At what thickness of a film with (110) faces does InN (zinc blende) reach a minimum direct gap of 0.829 eV, to within 0.010 eV? I run r2SCAN+D3(BJ) calculations in VASP to answer that. I relaxed the crystal structures beforehand with PBEsol, a different method from the one behind these values. The available runs cover 5.3, 7.1, 8.8 and 10.6 Å, with nothing in between.

My first run is at 5.3 Å. It gives 0.896 eV.

The first run was made at an extreme of the available settings, and the value obtained was too high. Only the settings on one side therefore remain, and 7.1 Å is taken next. It gives 0.825 eV. That is within the tolerance, and the search stops here.